Calculations with PBEsol in GPAW 26.7.0 are made one candidate at a time, to find which of 11 crystals that contain gallium has a Debye temperature of 710.1 K, within 10.0 K.

The table below lists the volume per atom of each candidate, taken from earlier calculations.

| candidate | structure | volume per atom (Å³) |
|---|---|---|
| GaAgSe2 | P-4m2 | 24.5 |
| Al3GaFe2 | C2 | 12.7 |
| GaAs | Pa-3 | 21.1 |
| AlGaRu2 | P4/mmm | 13.3 |
| Sr3Ga3SiGe2H3 | R3 | 18.6 |
| Al2GaInS6 | R3 | 18.5 |
| Ti3GaC2 | P6_3/mmc | 12.3 |
| Ga2CdSnAs4 | I-42m | 25.4 |
| Ga2SbAs | Pmn2_1 | 25.7 |
| ZnGaInTe4 | I-4 | 30.9 |
| GaAgTe2 | P-4m2 | 29.8 |

A useful pattern holds for crystals that contain gallium in earlier results: a larger volume per atom mostly comes with a lower Debye temperature.

The first candidate is Al2GaInS6, and its Debye temperature comes out as 417.7 K.

Below the target, then. Next in line is Al3GaFe2, chosen for its smaller volume per atom of 12.7 Å³, and it gives 558.8 K.

Since the value is below the target, Ti3GaC2 follows, its volume per atom of 12.3 Å³ being smaller. It returns 715.4 K.

That matches the target of 710.1 K, so this crystal is the one sought.